## Biaxial strain in the (110) plane and the volume per atom of AlGaCo2 (P4/mmm)

Target: a volume per atom of 11.925 Å³ ± 0.020 Å³ for AlGaCo2 (P4/mmm), by adjusting the biaxial strain in the (110) plane. Calculations: PBE, VASP. The calculations can be run at -1, 0, +1 and +2 % and at no other settings.

The first run, at 0 %, gives 11.769 Å³. Stretching a crystal usually gives it more volume. With the value so far too low, the search continues at +2 %, which yields 12.081 Å³.

From a linear estimate the target lies at about +1.0 %. Running at the nearest setting, +1 %, yields 11.926 Å³. With this result inside the tolerance, the search is complete.